**Which pressure gives Ta5W2C7 (R-3m) the density we want**

This search looks for the pressure that gives Ta5W2C7 (R-3m) a density of 14.981 g/cm³, within 0.020 g/cm³. All runs use r2SCAN in the unnamed plane-wave code. Only a fixed set of settings is available for runs, namely 0, 2.5, 5 and 10 GPa.

We start at 10 GPa and get 15.167 g/cm³.

So far the result is too high. The physics helps here: pressure raises the density. Following that, we go to 5 GPa, which gives 14.968 g/cm³. That lands within the tolerance, so we are done after two runs.